Finding the strain along [111] under uniaxial stress that gives ZnS (zinc blende) a chosen volume per atom

For ZnS (zinc blende), we look for the strain along [111] under uniaxial stress that gives a volume per atom of 19.783 Å³, to within 0.008 Å³. Each run is a Stillinger-Weber calculation in LAMMPS 22 Jul 2025. The choice is restricted to -1.5, -0.75, 0, +0.75 and +1.5 %, since these are the only settings at which a run can be made.

At 0 %, the starting point, the result is 19.749 Å³. So far the value is too low. Physics gives a clear hint here: stretching a crystal usually gives it more volume. Following that hint, we move to +0.75 % and obtain 19.779 Å³. This meets the tolerance, and no further runs are needed.